Formation energy among crystals of space group Im-3

This entry seeks, among 14 crystals of space group Im-3, one with a formation energy of -1.71 eV/atom, within 0.04 eV/atom. The formation energy is calculated for one candidate at a time with PBE+U in VASP 6.6.1. The table lists the candidates with their known mean atomic masses.

| candidate | mean atomic mass (u) |
|---|---|
| BaCr7O12 | 34.7 |
| NaV3Mn4O12 | 29.4 |
| CaMn3Si4O12 | 25.5 |
| CaCr7O12 | 29.8 |
| SrMn3Sn4O12 | 46.0 |
| Ti4Ni3PbO12 | 38.3 |
| Mn4Fe3AgO12 | 34.4 |
| YCr3Co4O12 | 33.6 |
| Ni3Sn4PbO12 | 52.5 |
| SrMn3Cr4O12 | 32.6 |
| EuOs4Bi12 | 201.2 |
| Zn3Cr4CdO12 | 35.4 |
| SrCr7O12 | 32.2 |
| LuMn4Cu3O12 | 38.9 |

In earlier results for crystals of space group Im-3, crystals whose mean atomic mass is higher mostly had a higher formation energy. The search follows this rule within the family. For NaV3Mn4O12, the first candidate, the calculation gives -2.08 eV/atom. The value is below the target. A candidate with a higher mean atomic mass, Ni3Sn4PbO12 at 52.5 u, gives -1.70 eV/atom. Here the crystal that was looked for is found, and no further candidates are needed.